Determination of the share of N replaced by P at which AlB2N3 (I-4m2) attains a specified lattice parameter a

Calculations with MACE-MPA-0 in MACE are used to establish the share of N replaced by P that gives AlB2N3 (I-4m2) a lattice parameter a of 2.900 Å, to within 0.030 Å. No settings other than 0, 16.7, 83.3 and 100 % are available for runs.

Starting at 100 %, the calculation yields 3.322 Å. At the outermost setting used in the first run, the value came out too high, which leaves only the settings on one side. Of these, 16.7 % is taken next and gives 2.885 Å. The result agrees with the target, 2.900 Å, to within the tolerance. The search is therefore stopped.